There are 12 crystals that contain boron to choose from. We look for one with an elastic constant C33 of 443 GPa, within 10 GPa. The elastic constant C33 is calculated with PBE in the unnamed plane-wave code, one candidate at a time.

The table below lists the volume per atom of each candidate from earlier calculations.

```
candidate  structure  volume per atom (Å³)
LaGaB2O6          R3                  12.0
Y2ScBN4       I4/mmm                  12.6
In2BSb2P        P3m1                  26.8
ScAlB2N4       P-42m                   9.0
ScBS3           R-3c                  19.5
AlBO3           R-3c                   8.2
BSbP2           P3m1                  20.2
AlBPN           P3m1                  11.6
Ge2B13          R-3m                   9.4
Ca3BAsO3    P6_3/mmc                  17.2
Mg6Si2B        P-62m                  17.8
InBSb2         P-4m2                  26.5
```

Earlier data on crystals that contain boron help here. In these, the elastic constant C33 is mostly lower where the volume per atom is larger. This tells us which candidate to try. First comes ScBS3. The calculated elastic constant C33 is 82 GPa. This is too low. So we pick a crystal with a smaller volume per atom: ScAlB2N4, with 9.0 Å³. It gives 436 GPa. The value agrees with 443 GPa within the tolerance. So this crystal is the one we wanted.